**Searching films with (11-20) faces for a chosen ionisation energy**

Among 14 films with (11-20) faces, we look for one with an ionisation energy of 5.335 eV, to within 0.060 eV. Each candidate is calculated in turn with PBEsol, using VASP. The following table lists the band gap for each candidate, taken from earlier calculations.

| candidate | crystal structure | film | band gap (eV) |
|---|---|---|---|
| Ga4InAs2P3(11-20) | R3m | 7.9 Å | 1.1 |
| AuAsTe2(11-20) | P3m1 | 4.7 Å | 0.2 |
| Pb2TeSe(11-20) | R-3m | 4.4 Å | 1.3 |
| ZnHg4Te4Se(11-20) | R3m | 6.7 Å | 0.8 |
| In4As2PN(11-20) | R3m | 4.1 Å | 1.6 |
| SrCd2SbP(11-20) | P3m1 | 6.8 Å | 0.4 |
| MgCd3Se3S(11-20) | R3m | 6.4 Å | 1.8 |
| ScInSe3(11-20) | P6_3/mmc | 6.5 Å | 0.8 |
| In4BiSbP2(11-20) | – | 9 Å, Bi at the surface | 0.9 |
| ScCuS2(11-20) | P3m1 | 3.7 Å | 1.6 |
| Al3In2P5(11-20) | R3m | 8.0 Å | 1.3 |
| ZnTe(11-20) | P6_422 | 7.8 Å | 0.6 |
| AlCuO2(11-20) | P6_3/mmc | 5.7 Å | 1.6 |
| MgSiO3(11-20) | R3c | 7.3 Å | 3.7 |

We are guided by earlier results for films with (11-20) faces, in which those with a larger band gap mostly show a higher ionisation energy.

First we calculate MgSiO3(11-20) and obtain 6.816 eV. That is too high, so we turn to a crystal with a smaller band gap: In4As2PN(11-20), whose band gap is 1.6 eV. It gives 5.361 eV. The search is complete after two runs, since this crystal meets the requirement.